We search 12 crystals that contain aluminium for one with a Young's modulus of 73.0 GPa (to within 1.0 GPa), calculating candidates one by one with GFN1-xTB in tblite. The table below lists the volume per atom for every candidate, taken from earlier calculations.

| candidate | volume per atom (Å³) |
|---|---|
| Al3Ga3As4P2 (Cm) | 22.4 |
| AlB5P6 (Cm) | 13.5 |
| Al6SbAs4P (Cm) | 22.1 |
| Al2GaP3 (P3m1) | 21.8 |
| Al6GaBP8 (P1) | 20.3 |
| AlGa6InAs6P2 (Cm) | 23.4 |
| Al3Ga3As2P4 (Pmm2) | 22.1 |
| Al3Ga2As2P3 (Cm) | 22.0 |
| AlGa4As5 (R3m) | 23.6 |
| Al2Ga4As3P3 (P3m1) | 22.6 |
| AlGa7As6P2 (R3) | 21.4 |
| AlIn4P5 (R3m) | 25.4 |

Among crystals that contain aluminium, a larger volume per atom has mostly gone with a lower Young's modulus in earlier results. We use this to pick candidates.

The first candidate is Al2GaP3, with a Young's modulus of 92.1 GPa. The result is above the target. Next is AlGa6InAs6P2, with a larger volume per atom of 23.4 Å³, giving 73.0 GPa. This crystal fits the search, and no further candidates need to be checked.